## Matching a wanted maximum zone-centre phonon frequency without LO shift within crystals of space group P6/mmm: a computational search

Among 12 crystals of space group P6/mmm, we look for a maximum zone-centre phonon frequency without LO shift of 301.72 cm⁻¹, allowing 30.00 cm⁻¹. Candidates are calculated one after another with PBEsol in VASP.

From earlier calculations, the candidates have the following values of bulk modulus.

| candidate | bulk modulus (GPa) |
|---|---|
| LiPt5 | 188 |
| VB2 | 299 |
| BaGa2 | 41 |
| WB2 | 341 |
| LaAl3Ag2 | 93 |
| SrCu5 | 94 |
| CdCu5 | 127 |
| SrZn5 | 66 |
| SrHfCu10 | 124 |
| TaB2 | 320 |
| WO3 | 186 |
| NbB2 | 303 |

Earlier results for crystals of space group P6/mmm show that those with a higher bulk modulus mostly have a higher maximum zone-centre phonon frequency without LO shift, which guides our choice among them.

Starting with TaB2, we obtain a maximum zone-centre phonon frequency without LO shift of 818.79 cm⁻¹. The value is above the target. The next candidate should have a lower bulk modulus. CdCu5 has 127 GPa, and it gives 326.56 cm⁻¹. This crystal fits the search, and no further candidates need to be checked.